At which biaxial strain in the (001) plane does the in-plane stress of Cu3Pd (Cu3Au type) reach 1.2 GPa, within 0.3 GPa? We answer this with calculations using MEAM in LAMMPS 22 Jul 2025. Only the settings -2, -1, +1 and +2 % can be used for the runs, so we have to pick from this list.

We start at -1 % and get -1.4 GPa. So far the value is too low. Here some physics helps: more stretching needs more tensile stress. Following that, we try +1 % and get 1.2 GPa. This falls within the tolerance, so the search is finished.